Target: lattice parameter c of 9.48 Å for Sb4Te3Se3 (P2/m), within 0.02 Å. Setting to vary: share of Te replaced by S. Calculations with PBE+D3(BJ) in GPAW. We can compute at 0, 33.3, 66.7 and 100 % and at no other settings.

At 66.7 % the value is 9.68 Å.

Too high. One run does not show which way to go. Second run at 33.3 %: 9.83 Å.

Wrong direction. Next: 100 %, on the other side. It gives 9.47 Å.

The result is within the tolerance. The search is finished after three runs.

Interpolation puts exactly 9.48 Å at roughly 98.4 %.